Which of the crystals of space group I4_1/amd reaches a target maximum zone-centre phonon frequency without LO shift

Among 13 crystals of space group I4_1/amd, we look for one with a maximum zone-centre phonon frequency without LO shift of 234 cm⁻¹, within 30 cm⁻¹, calculating each candidate separately with PET-MAD-S 1.6 in UPET.

For each candidate, the volume per atom is already available from earlier calculations.

| candidate | volume per atom (Å³) |
|---|---|
| ScAuSe2 | 22.425 |
| WPbO4 | 17.308 |
| HfSiO4 | 10.785 |
| MgZnCl4 | 20.558 |
| TiRu2 | 14.325 |
| LaSi2 | 21.517 |
| MgZnI4 | 34.068 |
| ScInN2 | 11.944 |
| NbCu | 15.068 |
| ZrTiC2 | 11.762 |
| La2BiTe | 35.450 |
| In | 26.912 |
| ZrNbN2 | 11.490 |

For crystals of space group I4_1/amd, earlier results suggest that the volume per atom and the maximum zone-centre phonon frequency without LO shift tend to move in opposite directions. Candidates with a larger volume per atom are therefore expected to have a lower maximum zone-centre phonon frequency without LO shift. First in line is ScInN2, with a calculated value of 507 cm⁻¹. The result lies above the target. The next candidate therefore has a larger volume per atom: LaSi2, at 21.517 Å³, which gives 394 cm⁻¹. Next comes La2BiTe, whose volume per atom of 35.450 Å³ is closest to the linear estimate of 35.072 Å³. Its result is 117 cm⁻¹. A linear estimate from the last two results places the target near a volume per atom of 29.565 Å³. The closest remaining candidate is In (26.912 Å³), which yields 123 cm⁻¹. Too low. A smaller volume per atom should help, so ScAuSe2 (22.425 Å³) comes next and yields 212 cm⁻¹. With this result, the search has found its crystal after five runs.